**Reaching a target minimum direct gap in SiO2 (P1) by varying the biaxial strain in the (001) plane**

We want the biaxial strain in the (001) plane at which SiO2 (P1) has a minimum direct gap of 5.705 eV. A deviation of up to 0.006 eV is acceptable. The calculations use PBEsol in VASP 6.6.1. Only the settings -2, -1, 0, +1 and +2 % are open to us.

We begin at 0 %. The result is 5.734 eV. The value lies above the target. One point does not fix the direction. So we try +1 % next, which gives 5.702 eV. This meets the target within the tolerance. The search took two runs.